## Tuning the volume per atom of WSe2 (P6_3/mmc) by pressure

Target: a volume per atom of 19.73 Å³ for WSe2 (P6_3/mmc), within 0.04 Å³. Parameter: pressure. Method: PBE+D3(BJ) in the unnamed code. Calculations are available only at the following settings: -2, -1, 0, 0.3, 0.7, 1.5, 3, 5, 7.5 and 10 GPa.

The first run, at 0 GPa, gives 19.84 Å³. The last value is too high. Because pressure lowers the volume per atom, the search moves to 0.7 GPa. The result there is 19.58 Å³. A linear estimate from the last two points puts the target near 0.30 GPa. The run at 0.3 GPa, the closest available setting, gives 19.73 Å³. This meets the target of 19.73 Å³ within the tolerance, and the search stops here.

For reference, the runs are tabulated below in the order in which they were carried out.

```
pressure (GPa)	volume per atom (Å³)
0	19.84
0.7	19.58
0.3	19.73
```